# Finding the biaxial strain in the (0001) plane that gives CdCu2O3 (P3m1) a chosen in-plane stress

Which biaxial strain in the (0001) plane yields an in-plane stress of 1.3 GPa (within 0.3 GPa) for CdCu2O3 (P3m1)? We answer with PBEsol calculations in VASP 6.6.1. The set of possible settings consists of -1.6, -0.8, +0.8 and +1.6 % and nothing in between.

The search begins at +1.6 %, which gives 2.6 GPa. The current result is too high. We use the fact that more stretching needs more tensile stress and choose +0.8 % as the next setting. This run gives 1.3 GPa. We accept this result, since it falls within the tolerance around the target 1.3 GPa. The search ends after two runs.